**Searching crystals of space group Pmn2_1 that contain antimony for a wanted lattice parameter c**

To find a lattice parameter c of 7.42 Å within 0.04 Å among 8 crystals of space group Pmn2_1 that contain antimony, we calculated the candidates one at a time with SevenNet-l3i5 in SevenNet.

The table below gives the known mean atomic mass of each candidate.

| candidate | mean atomic mass (u) |
|---|---|
| InAlSb2 | 96.3 |
| Ga2SbP | 73.0 |
| CoSbS | 70.9 |
| FeSbAs | 84.2 |
| LaAlNiSb | 86.6 |
| TaSbO4 | 61.1 |
| AlGa2SbAs2 | 73.0 |
| GaAlSb2 | 85.1 |

In earlier results for crystals of space group Pmn2_1 that contain antimony, the ones with a higher mean atomic mass have mostly had a larger lattice parameter c too. We use this to pick the next candidate. Starting with TaSbO4, we get 4.79 Å. Since that is too low, we pick InAlSb2, whose mean atomic mass is higher at 96.3 u. Its result is 7.44 Å. That matches the target of 7.42 Å, so the search ends here.